Which of 13 crystals that contain aluminium has an isotopically pure lattice thermal conductivity at 300 K of 47.4 W/(m K), within 3.0 W/(m K)? We calculate the isotopically pure lattice thermal conductivity at 300 K with PET-MAD-S 1.6 in UPET 0.3.1, one candidate at a time.

Earlier calculations give the transverse speed of sound of each candidate. Here they are.

```json
[
  {"candidate": "AlB2N3", "structure": "I-4m2", "transverse speed of sound (km/s)": 8.2},
  {"candidate": "YAl2GaN4", "structure": "P-42m", "transverse speed of sound (km/s)": 4.0},
  {"candidate": "Al2Ga2InP5", "structure": "Imm2", "transverse speed of sound (km/s)": 3.5},
  {"candidate": "Al2GaInSb4", "structure": "P3m1", "transverse speed of sound (km/s)": 2.3},
  {"candidate": "Al2GaP3", "structure": "P3m1", "transverse speed of sound (km/s)": 4.0},
  {"candidate": "AlInBP3", "structure": "Cm", "transverse speed of sound (km/s)": 3.9},
  {"candidate": "Al2GaSb2As", "structure": "I-4m2", "transverse speed of sound (km/s)": 2.7},
  {"candidate": "Al3AsP2", "structure": "Imm2", "transverse speed of sound (km/s)": 4.0},
  {"candidate": "Al2Ga2InN5", "structure": "Imm2", "transverse speed of sound (km/s)": 4.4},
  {"candidate": "Al7Sb2As4P", "structure": "R3m", "transverse speed of sound (km/s)": 3.1},
  {"candidate": "Al2GaSb2P", "structure": "Cm", "transverse speed of sound (km/s)": 2.8},
  {"candidate": "Al2GaInSb4", "structure": "P-4m2", "transverse speed of sound (km/s)": 2.2},
  {"candidate": "Al2Ga2SbP3", "structure": "Amm2", "transverse speed of sound (km/s)": 3.2}
]
```

Earlier results for crystals that contain aluminium show that those with a higher transverse speed of sound mostly have a higher isotopically pure lattice thermal conductivity at 300 K. We use this to guide the choice.

We begin with Al2GaInSb4 (P-4m2) and get 15.7 W/(m K).

Too low. The next candidate should have a higher transverse speed of sound. We choose Al7Sb2As4P, whose transverse speed of sound is 3.1 km/s, and get 30.3 W/(m K).

We are below the target. So we look for a higher transverse speed of sound. Al2Ga2InP5, at 3.5 km/s, gives 30.4 W/(m K).

That is too low. So next we pick a crystal with a higher transverse speed of sound: YAl2GaN4, at 4.0 km/s. It gives 45.6 W/(m K).

That is close enough to 47.4 W/(m K). This crystal is the one we wanted.